The question was which of 12 crystals of three elements came to a density of 1.8 g/cm³, within 0.4 g/cm³. Candidates were calculated one after the other with PBE in the unnamed plane-wave code.

Known beforehand, the mean atomic mass of each candidate is listed below.

| candidate | structure | mean atomic mass (u) |
|---|---|---|
| Ta4SiC3 | Pm-3m | 98 |
| FeCoSi4 | Imma | 38 |
| HfTaN2 | P4/nmm | 97 |
| Al2CuIr | Cmme | 77 |
| Na2CdGe | F-43m | 58 |
| Ti3MoS8 | Cmmm | 41 |
| Lu3InS4 | Pm-3m | 96 |
| NaSn2As2 | C2/m | 82 |
| MgSiGe | R3m | 42 |
| Cu3AgPt | R3m | 99 |
| RbBH4 | F-43m | 17 |
| GaIn4Bi5 | R3m | 157 |

Among crystals of three elements, a higher mean atomic mass had mostly gone with a higher density in earlier results. The search was steered by this.

1. Run 1 was on NaSn2As2. The density came to 5.1 g/cm³.
2. The last result was above the target. Next was MgSiGe, chosen for its lower mean atomic mass of 42 u, and it gave 3.4 g/cm³.
3. Above target, so the search went to RbBH4, whose mean atomic mass of 17 u is lower. Result: 1.9 g/cm³.

That matched the target of 1.8 g/cm³ within the tolerance, and the search among crystals stopped here.